### Selection from films with (11-20) faces that contain phosphorus by electron affinity

Which of 14 films with (11-20) faces that contain phosphorus has an electron affinity of 3.7 eV, within 0.1 eV? To answer this, the electron affinity was calculated for one candidate at a time with PBEsol in Quantum ESPRESSO.

Listed below is the band gap for each candidate, as known from earlier calculations.

```
candidate	crystal structure	film	band gap (eV)
Al2AsP(11-20)	R3m	11.8 Å	1.0
Al4SbAs2P(11-20)	R3m	10.2 Å	0.4
In2AsP(11-20)	R3m	8.4 Å	1.0
AlIn2Sb2P(11-20)	P3m1	4.4 Å	1.5
B4PN3(11-20)	P3m1	6.7 Å	0.9
Al2GaP2N(11-20)	P3m1	7.3 Å	1.4
AlIn3P4(11-20)	P3m1	6.1 Å	1.2
In3AsPN(11-20)	P3m1	6.0 Å	0.5
Ga4InP5(11-20)	R3m	5.9 Å	0.4
In2B2AsP3(11-20)	–	7 Å, As at the surface	0.5
MgZnPI(11-20)	P3m1	8.5 Å	1.6
In2PN(11-20)	R3m	5.7 Å	0.4
Ga2PN(11-20)	P3m1	7.0 Å	1.1
GaTlAsP(11-20)	P3m1	8.2 Å	1.0
```

The choice of candidates was guided by earlier results for films with (11-20) faces that contain phosphorus, in which those with a larger band gap mostly show a smaller electron affinity.

The first candidate is In2PN(11-20), with a calculated electron affinity of 4.6 eV.

The value lies above the target. The search therefore moves to AlIn2Sb2P(11-20), whose band gap of 1.5 eV is larger, and obtains 3.7 eV.

The search thus ends with this crystal, which meets the target within the tolerance.